Among 9 films with (10-10) faces, the aim is to find a crystal with an electron affinity of 4.21 eV, within 0.08 eV. Each candidate is calculated in turn, using LDA in SIESTA 5.4.2. The structures used here were relaxed beforehand with PBEsol, a separate method from the one used for the properties.

The table below lists the band gap of each candidate, as known from earlier calculations.

```
candidate         crystal structure              film  band gap (eV)
SiC(10-10)                   P6_3mc  10.7 Å, H-capped            2.5
ScInN2(10-10)                  R-3m             3.8 Å            0.5
ZnTe(10-10)                  P6_3mc             3.7 Å            2.1
CdPb2SeS2(10-10)              P-3m1             3.6 Å            0.3
GeC(10-10)                 wurtzite  11.2 Å, H-capped            2.6
SiGe3(10-10)                 P6_3mc   6.9 Å, H-capped            1.1
MgSe(10-10)                wurtzite             3.7 Å            3.2
Al5GaN6(10-10)                 P31m             9.4 Å            2.9
CaLiP(10-10)                  P-62m             6.0 Å            0.9
```

In earlier results for films with (10-10) faces, crystals whose band gap is larger mostly have an electron affinity that is smaller, which serves as a guide for the selection. The first calculation, for GeC(10-10), yields 1.84 eV. Since the result lies below the target, a crystal with a smaller band gap is taken next: CdPb2SeS2(10-10), at 0.3 eV, which gives 4.25 eV. Since the result lies within the tolerance around the target of 4.21 eV, this crystal is the one sought, and the search is complete.